## The share of Zn replaced by Mn at which ZnCdO2 (Cm) reaches a desired lattice parameter c

We look for the share of Zn replaced by Mn that brings the lattice parameter c of ZnCdO2 (Cm) to 8.2862 Å, within 0.0050 Å, using PET-OMat-S calculations in UPET 0.3.1. Each candidate setting must come from this list: 0, 33.3, 66.7 and 100 %.

A first calculation at 100 % yields 8.3770 Å.

The search starts at an extreme setting, and the value there is too high. That leaves only one direction to go. Setting 33.3 % comes next and yields 8.2890 Å. This result lies close enough to the target of 8.2862 Å, and the search ends after two runs.